Tuning the density of WS2 (R3m) by strain along [0001] under uniaxial stress

Here we look for the strain along [0001] under uniaxial stress at which the density of WS2 (R3m) equals 8.092 g/cm³, within 0.005 g/cm³, based on LDA calculations in Quantum ESPRESSO 7.5. Runs are available only at the following settings: -1.5, -1, -0.5 and 0 %.

A first run at 0 % yields 8.056 g/cm³. The value so far is too low. Since stretching a crystal usually lowers its density, the next setting to try is -0.5 %, and it gives 8.091 g/cm³. This result is close enough to the target of 8.092 g/cm³, and the search stops after two runs.